Screening point defects in crystals that contain sulfur for a target change in volume per atom

The search looked for a change in volume per atom of 0.5 %, within 0.1 %, among 16 point defects in crystals that contain sulfur. Each candidate was calculated in turn in UPET 0.3.1 at the PET-OMat-S+D3(BJ) level. The distance to the site's neighbours of each candidate, known from earlier calculations, was as follows.

```
candidate    crystal structure                                                              defect  mean distance to neighbours (Å)
WMo3S8                    Pmm2                                          Re-doped, cell of 24 atoms                           2.3929
Ga2In6Se5S3                 Pm                                                              10% Br                           2.7451
Ga3InSe3S                 P3m1                                           P-doped, cell of 32 atoms                           2.3373
GaIn3Se2S2                P3m1  Pb-doped, −3% biaxial strain in the (0001) plane, cell of 32 atoms                           3.0508
LiGaS2                     R3m                                                            7.14% Br                           2.6948
Sc2S3                     Fddd                                          Se-doped, cell of 40 atoms                           2.6624
MoSeS                    P-6m2                                          As-doped, cell of 24 atoms                           2.5623
HfTiS4                   P-3m1                                          Nb-doped, cell of 24 atoms                           2.4797
Mo2SeS3                   Pmm2                                          Te-doped, cell of 24 atoms                           2.6958
WMoSeS3                   P3m1                                          Bi-doped, cell of 24 atoms                           2.8661
W3MoSe4S4                 P3m1                                          Bi-doped, cell of 36 atoms                           2.8456
ZnHgSeS                   Pmm2                                           I-doped, cell of 32 atoms                           2.8976
Hf2PtS6                  P-3m1                                           P-doped, cell of 36 atoms                           2.5362
Hf5Se4S6                  P3m1                                          Zr-doped, cell of 45 atoms                           2.5671
Cu2ZnSnS4                  I-4                                          Se-doped, cell of 40 atoms                           2.4696
Ga2In2Se3S                P3m1  Si-doped, +1% biaxial strain in the (0001) plane, cell of 32 atoms                           2.4476
```

The search was guided by a trend seen earlier for point defects in crystals that contain sulfur: where the distance to the site's neighbours was larger, the change in volume per atom was mostly larger as well.

The calculation for I-doped ZnHgSeS, the starting candidate, gave 2.0 %. Too high. The search moved to a smaller distance to the site's neighbours and chose Se-doped Sc2S3, at 2.6624 Å, which gave 0.5 %. This was the crystal sought, and the search ended after two runs.